### A target minimum direct gap among crystals of space group P-3m1

A minimum direct gap of 2.30 eV, within 0.30 eV, is the target for a search among 13 crystals of space group P-3m1. Each candidate is calculated in turn with GLLB-SC in GPAW 26.7.0. Structural relaxation had been carried out separately, with PBEsol, prior to these calculations. The table below lists the known mean atomic mass of each candidate.

\begin{tabular}{lr}
\hline
candidate & mean atomic mass (u) \\
\hline
BaZn2F6 & 42.45 \\
SiGe & 50.36 \\
ScAl2N3 & 23.49 \\
YAl2N3 & 30.82 \\
BaCa2As2 & 73.47 \\
ScAgSe2 & 77.69 \\
LiGaS2 & 35.20 \\
CaMg2N2 & 23.34 \\
CdPb2SeS2 & 111.65 \\
Pb3Se2S & 135.27 \\
SrCd2As2 & 92.46 \\
Sr3Hf2SnO9 & 58.84 \\
CaMg2Sb2 & 66.44 \\
\hline
\end{tabular}

The choice is guided by earlier results for crystals of space group P-3m1, in which a higher mean atomic mass mostly came with a smaller minimum direct gap. The first candidate is Sr3Hf2SnO9, with a calculated minimum direct gap of 7.74 eV. As the last value lies above the target, Pb3Se2S, with a higher mean atomic mass of 135.27 u, follows. It yields 0.83 eV. A straight line through the last two results puts the target at a mean atomic mass of about 119.01 u. Of the remaining candidates, CdPb2SeS2 comes nearest (111.65 u) and gives 1.37 eV. From a straight line through the two most recent points, a mean atomic mass of about 70.97 u is expected to meet the target. Among those left, BaCa2As2 (73.47 u) is nearest, and its result is 3.08 eV. The last two results, joined by a straight line, point to a mean atomic mass of about 90.89 u. The candidate SrCd2As2, with 92.46 u, lies closest and gives 0.87 eV. By linear estimate, the target corresponds to a mean atomic mass of about 80.17 u. The next candidate is therefore ScAgSe2, whose mean atomic mass is 77.69 u. It gives 2.10 eV. The crystal sought is thereby found, and no further candidates are examined.